The aim is to find which of 10 crystals that contain magnesium has a density of 5.91 g/cm³, to within 0.10 g/cm³. The density is calculated for one candidate at a time with r2SCAN in the unnamed code. The table below gives the known mean atomic mass of every candidate.

```
candidate,structure,mean atomic mass (u)
Y3Mg2Zn,P-3m1,63.5
MgCd2Te3,P3m1,105.3
BaMgAl3,I-4m2,48.5
MgHg4S5,I-4m2,98.7
MgCuH3F,Amm2,18.3
BaMgGa3,I-4m2,74.2
MgZnTe2,I-42d,86.2
MgZnSnO3,P3m1,42.7
Y3Mg2In,P-3m1,71.7
MgCdPb2Sb4,I-4,129.8
```

In earlier results for crystals that contain magnesium, those with a higher mean atomic mass have mostly had a higher density. This trend, which holds for crystals that contain magnesium, is used to guide the choice.

1. The first candidate is MgZnSnO3, with a density of 4.78 g/cm³.
2. This is too low, so a crystal with a higher mean atomic mass is tried next: BaMgGa3, whose mean atomic mass is 74.2 u. It gives 5.20 g/cm³.
3. A straight line through the last two results puts the target at a mean atomic mass of about 127.5 u. Of the candidates left, MgCdPb2Sb4 comes nearest (129.8 u), and it gives 5.90 g/cm³.

The search ends with MgCdPb2Sb4, whose value of 5.90 g/cm³ meets the target of 5.91 g/cm³. In total, three runs were made.